For Mg2Cd3Te4S (Cm), I determine with PET-MAD-S 1.6 calculations in UPET the strain along [010] under uniaxial stress at which the volume per atom comes to 32.00 Å³ within 0.01 Å³. For this question I was limited to -2.4, -1.6, -0.8 and 0 %.

I start at 0 % and obtain 32.17 Å³. At this point my result was too high. It is known that stretching a crystal usually gives it more volume, so the next setting I chose was −0.8 %, and it yielded 32.09 Å³. A straight line through the last two runs reaches the target at about −1.70 %. The nearest available setting is −1.6 %, which gives 32.00 Å³. This is close enough to 32.00 Å³ to meet the tolerance, and I stopped there.